Biaxial strain in the (001) plane required for a target volume per atom in WMo3Se4S4 (Pm)

The question is which biaxial strain in the (001) plane brings the volume per atom of WMo3Se4S4 (Pm) to 18.93 Å³, within 0.06 Å³. Calculations with rev-vdW-DF2 in VASP answer it. The available settings are limited to -2, -1, 0, +1 and +2 %.

The first run, at 0 %, gives 19.21 Å³. The last result was too high. Given that stretching a crystal usually gives it more volume, -2 % is chosen next. It yields 18.62 Å³. A straight line through the last two runs reaches the target at about -0.9 %. The nearest available setting, -1 %, gives 18.92 Å³. The result lies within tolerance. Total: three runs.